### Finding a crystal with a given band gap among crystals of space group C2

The question here is which of 11 crystals of space group C2 has a band gap of 0.68 eV, within 0.10 eV. The band gap is calculated with PBE in VASP, one candidate at a time. All crystal structures were first relaxed with PBEsol, and the calculations were then done on those structures. The following table lists the known mean atomic mass of each candidate.

```
candidate      mean atomic mass (u)
ZrTiN2                         41.8
FePdSnPb3                     150.4
LaYNb2O8                       45.1
InAu10Bi                      191.1
Si2GePbO8                      38.7
Sn3CO8                         41.3
Cu3PSe2S2                      55.5
NiAuSn6Bi2                    138.6
Si3Ge3N8                       29.6
Mg2Ag4SiGeTe8                 100.1
LiTaP3HO10                     27.6
```

We rely on a trend seen in earlier results for crystals of space group C2. Those with a higher mean atomic mass mostly have a smaller band gap.

The first candidate is FePdSnPb3, whose band gap comes out at 0.00 eV. Since the value falls short of the target, Mg2Ag4SiGeTe8 was taken next because of its lower mean atomic mass of 100.1 u. The result is 0.42 eV. The last two results, joined by a straight line, suggest a mean atomic mass of about 69.0 u. Among those left, Cu3PSe2S2 (55.5 u) is closest. The result is 0.45 eV. The value lies below the target. The next candidate, LaYNb2O8, has a lower mean atomic mass of 45.1 u and yields 3.61 eV. The search ends here without a match. Judging by the results so far and the rule that guided the search, the crystal we are looking for should have a mean atomic mass between 45.1 u and 55.5 u, but none of the candidates not yet computed falls in that range. The closest result came from Cu3PSe2S2, at 0.45 eV.